Here the biaxial strain in the (0001) plane is varied until the calculated in-plane stress of Si7GeSn2 (R3m) lies within 0.500 GPa of 4.337 GPa. All runs use rev-vdW-DF2 in CP2K 2026.2. Runs are possible only at the following settings: -3, -1.5, +1.5 and +3 %.

Starting at -3 %, the workflow obtains -4.940 GPa. The latest result is too low. The next setting is taken from the side indicated by the fact that more stretching needs more tensile stress, so the search proceeds to +1.5 %, where the value is 2.256 GPa. Following a straight line through the previous two runs, the target should lie near +2.8 %. The nearest setting that can be used is +3 %, and it yields 4.238 GPa. The value is close enough to the target, and the workflow ends the search at this point.